At what pressure does the mean nearest-neighbour distance of HfNbN2 (P-6m2) reach 2.2206 Å, to within 0.0020 Å? In this example we answer that question with PBE calculations in Quantum ESPRESSO. Only the following settings are available for the runs: 0, 5, 10 and 15 GPa.

Starting at 0 GPa, we obtain 2.2322 Å. At the moment the value is too high. It helps to recall that pressure usually brings the atoms closer together. Following this, we choose 10 GPa, and the result is 2.2082 Å.

A linear estimate from the last two runs points to about 4.8 GPa. The nearest setting we can use is 5 GPa, and it gives 2.2198 Å. That falls within the tolerance, and the search is complete.

The runs discussed above are collected in the table below, in the order in which they were carried out.

| pressure (GPa) | mean nearest-neighbour distance (Å) |
|---|---|
| 0 | 2.2322 |
| 10 | 2.2082 |
| 5 | 2.2198 |